Which of 11 films with (100) faces has a band gap of 2.3 eV, within 0.2 eV? Runs with PBEsol in Quantum ESPRESSO test one candidate at a time. Table: mean nearest-neighbour distance for each candidate, from earlier calculations.

| candidate | crystal structure | film | mean nearest-neighbour distance (Å) |
|---|---|---|---|
| Sr4Sb2O(100) | I4/mmm | 4.9 Å | 2.78 |
| ZrHfO4(100) | Cmmm | 13.7 Å | 2.01 |
| LaMnSi(100) | P4/nmm | 4.0 Å | 2.51 |
| TaNbO5(100) | Pmn2_1 | 5.8 Å | 1.86 |
| NaN3(100) | C2/m | 17.7 Å | 1.50 |
| CO2(100) | P4_12_12 | 8.1 Å | 1.31 |
| Al4N3F3(100) | C2 | 4.1 Å | 1.86 |
| TaMo2(100) | Fmmm | 4.8 Å | 2.51 |
| W2Mo3(100) | C2/m | 6.4 Å | 2.60 |
| NbW(100) | Cmmm | 8.0 Å | 2.67 |
| TiNbO4(100) | I-4m2 | 5.9 Å | 1.90 |

The choice uses a trend seen before in films with (100) faces. Crystals of this kind with a larger mean nearest-neighbour distance mostly have a smaller band gap.

The search starts with TaMo2(100). Result: 0.0 eV.

The result is too low. Next is a crystal with a smaller mean nearest-neighbour distance: TiNbO4(100), with 1.90 Å. It gives 0.0 eV.

The last result is too low, so the search moves to a smaller mean nearest-neighbour distance. CO2(100) (1.31 Å) gives 4.8 eV.

A straight line through the last two results puts the target at a mean nearest-neighbour distance of about 1.62 Å. Closest among those left is NaN3(100) (1.50 Å), which gives 4.0 eV.

The last result is too high, so the search moves to a larger mean nearest-neighbour distance. TaNbO5(100) (1.86 Å) gives 2.3 eV.

This crystal is the one sought. The search ends.